Finding the biaxial strain in the (001) plane that gives OsSbSe (P2_1/c) a chosen band gap

At which biaxial strain in the (001) plane does the band gap of OsSbSe (P2_1/c) reach 1.77 eV? We allow a tolerance of 0.01 eV and find the answer with HSE06 calculations in VASP. The crystal structures used here were relaxed beforehand with a different method, PBEsol. It helps to know from the start that runs are possible only at 0, +0.8, +1.6 and +2.4 % and at no setting in between.

To start, we run the calculation at 0 %. It gives 1.85 eV. A value that is too high at an extreme setting narrows the search a good deal: only the settings on one side are left. Following this, we move on to +1.6 %. The calculation gives 1.77 eV. The result at +1.6 % is 1.77 eV, and this is close enough to 1.77 eV. In total we needed two runs.